This entry looks for the biaxial strain in the (010) plane at which LiNbBi2O6 (Pm) has a volume per atom of 16.240 Å³, within 0.030 Å³. The runs use PBEsol in VASP. The choice of setting is limited to 0, +1, +2 and +3 %.

At 0 %, the first result is 16.055 Å³. A value that is too low calls for a change of setting. It is known that stretching a crystal usually gives it more volume. This points to +2 %. With +2 %, the value is 16.439 Å³. A straight line through the last two runs reaches the target at about +1.0 %. The nearest available setting is +1 %. It gives 16.245 Å³. This lies close enough to the target of 16.240 Å³. The search stops after three runs.